# Picking a crystal from crystals of three elements by its longitudinal speed of sound

Which of 12 crystals of three elements had a longitudinal speed of sound of 2.8 km/s, within 0.1 km/s? To find out, we calculated the longitudinal speed of sound of one candidate at a time, using LDA in GPAW. The mean atomic mass of each candidate was known beforehand and is listed below.

| candidate | mean atomic mass (u) |
|---|---|
| Au4BrN (P-43m) | 146.97 |
| BaPdAs (P-6m2) | 106.22 |
| BeHgS2 (P-4m2) | 68.43 |
| CsPbCl3 (cubic perovskite) | 89.29 |
| Mo6SiGe (Pm-3) | 84.55 |
| Mg2SnS3 (P-3m1) | 43.92 |
| LiMg2Ag3 (P-3m1) | 63.19 |
| AlGaAu (half-Heusler) | 97.89 |
| TiAlCu2 (Heusler) | 50.49 |
| GaBP2 (P3m1) | 35.62 |
| Ga2NiRu (P4/mmm) | 74.80 |
| CaLiAs (P-6m2) | 40.65 |

We used a trend seen in earlier results for crystals of three elements: those with a higher mean atomic mass mostly had a lower longitudinal speed of sound. This guided which candidate we picked.

The search started with CsPbCl3. The calculation gave 3.2 km/s. Too high. We moved to a crystal with a higher mean atomic mass and chose BaPdAs, at 106.22 u. Its result was 4.0 km/s. Against the rule of thumb, BaPdAs took us further from the target. This showed that the mean atomic mass alone did not decide the result, and the search went on. We were above the target. Following the rule of thumb, we tried Au4BrN, whose mean atomic mass of 146.97 u is higher. The result was 2.8 km/s. This was the crystal we had been looking for, so the search stopped here.